Tuning the minimum direct gap of GaN (wurtzite) by biaxial strain in the (0001) plane

This search looks for the biaxial strain in the (0001) plane giving GaN (wurtzite) a minimum direct gap of 1.241 eV, with a tolerance of 0.020 eV. Each run is a PBE calculation in VASP 6.6.1. We can run at 0, +1.2, +2.4 and +3.6 % and at no other settings.

Starting at 0 %, the result is 1.712 eV. As the opening run used the end-most setting and the result was too high, the search can only go one way from here. +1.2 % gave 1.581 eV. Drawing a straight line through the last two points puts the target near +4.3 %. We run the nearest available setting, +3.6 %, and get 1.252 eV. Inside the tolerance, so no further runs are needed. Three runs in all.